Here I determine the pressure at which TaNbN2 (P-6m2) reaches a lattice parameter c of 5.47 Å, within 0.01 Å, by calculation with PBEsol in Quantum ESPRESSO. For the calculations, I am limited to 0, 3, 6 and 12 GPa.

At 0 GPa I obtain 5.53 Å. With the value too high, I use the fact that pressure usually shortens the lattice parameters and pick 6 GPa next. This gives 5.50 Å. The straight line through the last two runs crosses the target at about 12.0 GPa. I therefore calculate at 12 GPa, the nearest setting, which yields 5.47 Å. This satisfies the tolerance, so no further run is needed.

The following table gathers the runs in sequence, from the first to the last.

| pressure (GPa) | c (Å) |
|---|---|
| 0 | 5.53 |
| 6 | 5.50 |
| 12 | 5.47 |